**Tuning the minimum direct gap of Mo2Se3S (single layer) through the biaxial strain in its plane**

To find the biaxial strain in its plane at which Mo2Se3S (single layer) has a minimum direct gap of 2.033 eV, within 0.020 eV, a series of HSE06@PBE calculations was run in GPAW 26.7.0. The crystal structures used here had been relaxed beforehand with r2SCAN. Runs can be performed at -1.6, -0.8, 0, +0.8 and +1.6 %, and at no settings in between.

The first run, at 0 %, gives 1.934 eV.

The result falls short of the target, and one run is not enough to tell which way to go. At -0.8 %, the second run yields 2.024 eV. Since this falls within the tolerance, the search is finished.